Matching a desired minimum direct gap within a set of films with (110) faces that contain bromine

Among 14 films with (110) faces that contain bromine, I looked for one with a minimum direct gap of 1.29 eV within 0.10 eV, calculating the minimum direct gap with PBEsol in GPAW for one candidate at a time. The mean nearest-neighbour distance of every candidate is known from earlier calculations and is given in the following table.

```
candidate	crystal structure	film	mean nearest-neighbour distance (Å)
Na2Ag5Br7(110)	–	14 Å, Na at the surface	2.81
AgBr(110)	–	14 Å, Ag at the surface	2.78
Cs2PtBr6(110)	Fm-3m	11.3 Å	2.74
NaBr(110)	rock salt	12.5 Å	2.89
Rb2IBr(110)	P4/mmm	17.7 Å	3.48
In2IBr(110)	Amm2	9.8 Å	3.04
CsBrF(110)	I4/mmm	6.1 Å	2.57
Na2BrCl(110)	P4/mmm	14.4 Å	2.84
Cs2Ga2Br3Cl3(110)	Fmm2	11.3 Å	2.64
CuBr(110)	zinc blende	15.8 Å	2.39
Cs3I2Br(110)	P4/mmm	12.5 Å	3.73
Rb2Ag5Br7(110)	–	14 Å, Rb at the surface	2.84
RbBr(110)	rock salt	9.7 Å	3.33
CsBr(110)	CsCl type	9.0 Å	3.64
```

I chose candidates using a trend seen in earlier results for films with (110) faces that contain bromine: those with a larger mean nearest-neighbour distance mostly also have a larger minimum direct gap.

1. The search opened with Cs2Ga2Br3Cl3(110), which yielded 0.97 eV.
2. That is too low. Moving to a larger mean nearest-neighbour distance, I calculated Cs2PtBr6(110), whose mean nearest-neighbour distance is 2.74 Å, and found 1.28 eV.

With this result inside the tolerance, I identified this crystal as the one sought.